Which of 14 point defects in crystals that contain carbon has a change in volume per atom of 1.478 %, within 0.200 %? To answer this, we calculated the change in volume per atom of the candidates one at a time, with PBE in GPAW. The distance to the site's neighbours of each candidate is known from earlier calculations and is listed in the table below.

```
candidate    crystal structure                                                                defect  mean distance to neighbours (Å)
Hf3TaC4                   R-3m                                             B-doped, cell of 32 atoms                            2.339
Si6GeSn2C7                P3m1                                                               16.7% V                            1.995
HfSiC2                    P3m1                                                               16.7% P                            2.357
Si3Ge3SnC                   Cm                                            Bi-doped, cell of 32 atoms                            2.473
Si3SnC4                   P3m1                                             P-doped, cell of 32 atoms                            2.293
Si2GeC                   P-4m2                                             P-doped, cell of 32 atoms                            2.281
TiTaSi2C4                 P3m1                                                               12.5% P                            1.859
Rb2PdC2                  P-3m1  B-doped, −0.75% biaxial strain in the (0001) plane, cell of 30 atoms                            1.413
YNi2B2C                 I4/mmm                                                                25% Mn                            2.083
TaVC2                     R-3m                                                                25% Hf                            2.243
Ti3Cr3Al2C4               P3m1                                                              16.7% Nb                            2.226
GeSnC2                    P3m1                                            Ga-doped, cell of 32 atoms                            2.102
Ti3Al2Mo3C4               P3m1                                                              11.1% Mn                            2.043
Si5GeSnC5                   R3                                             B-doped, cell of 24 atoms                            1.695
```

Earlier results for point defects in crystals that contain carbon show that those with a larger distance to the site's neighbours mostly also have a larger change in volume per atom, and this was used to guide the choice of candidates. A first calculation, for B-doped Rb2PdC2, yielded a change in volume per atom of 0.447 %. With the value below the target, we moved to TiTaSi2C4 with 12.5% P, whose distance to the site's neighbours of 1.859 Å is larger, and found -0.484 %. The calculation for TiTaSi2C4 with 12.5% P did not follow the rule of thumb and led away from the target, so the distance to the site's neighbours cannot be the whole story. We pressed on with the remaining candidates. As that fell short of the target, Ti3Al2Mo3C4 with 11.1% Mn followed, a crystal with a larger distance to the site's neighbours (2.043 Å), and it gave -0.502 %. Against our expectation, Ti3Al2Mo3C4 with 11.1% Mn took us further from the target, which shows that the distance to the site's neighbours is not the only factor involved. The search went on nonetheless. With the value below the target, we moved to TaVC2 with 25% Hf, whose distance to the site's neighbours of 2.243 Å is larger, and found 1.346 %. The search therefore stopped with this crystal as the one being looked for.